Our aim is to find the biaxial strain in the (100) plane at which CdPb3Te4 (Imma) has a volume per atom of 30.49 Å³, within 0.07 Å³. To this end we carry out a series of PET-OMAD-S calculations in UPET. Here the choice is limited: a run can be performed at -2.4, -1.6, -0.8 and 0 %, and at no other setting.

The first run, at 0 %, gives 31.85 Å³. To correct a value that is too high, we use the fact that stretching a crystal usually gives it more volume. It points to -1.6 % as the next setting, for which we find 30.93 Å³. The straight line through the two most recent runs crosses the target at about -2.37 %. Taking the closest available setting, -2.4 %, we find 30.47 Å³. That falls within the tolerance, so no further runs are needed, and the search is complete after three runs.